# Maximum atomic spin moment of TiSiN (I4_1md) as a function of biaxial strain in the (001) plane

The aim of this series of runs is to find the biaxial strain in the (001) plane at which the maximum atomic spin moment of TiSiN (I4_1md) reaches 0.26 μB, within 0.01 μB. Each run is a PBE calculation in VASP. The settings available for runs are -0.8, 0, +0.8 and +1.6 %, and each run uses exactly one of them.

The search begins at 0 %, where the result is 0.41 μB. The result is too high, but one run cannot show which way the setting should change, so the next calculation is done at +0.8 %. It gives 0.47 μB. The last step went the wrong way, so the next run is made on the other side, at -0.8 %, and gives 0.26 μB. With this the search was complete, since the result is within the tolerance.